Using the unnamed code at the r2SCAN level, we calculate the elastic constant C11 of 13 crystals of space group P4/mmm that contain carbon one at a time until a value of 382 GPa, within 10 GPa, is found. The candidates are listed below together with their mean nearest-neighbour distance, as obtained in earlier calculations.

| candidate | mean nearest-neighbour distance (Å) |
|---|---|
| Ta3NbC4 | 2.22 |
| Na4Mg2CS2 | 2.59 |
| HfNbC2 | 2.27 |
| TiWC2 | 2.15 |
| TaNbV2C4 | 2.15 |
| Ti4CN3 | 2.11 |
| TiAlC2 | 2.15 |
| TiNbC2 | 2.20 |
| HfTi3C4 | 2.15 |
| TaCrC2 | 2.17 |
| Ta2SiC | 2.40 |
| ZrHfC2 | 2.34 |
| ZrHfSiC | 2.52 |

The choice of candidates is guided by the observation, from earlier results for crystals of space group P4/mmm that contain carbon, that a larger mean nearest-neighbour distance tends to coincide with a lower elastic constant C11. We begin with TiNbC2, for which the elastic constant C11 is 570 GPa. The result is above the target, so Ta2SiC, with a larger mean nearest-neighbour distance of 2.40 Å, is calculated next and gives 389 GPa. As this matches the target within the tolerance, the crystal sought has been found and the search terminates.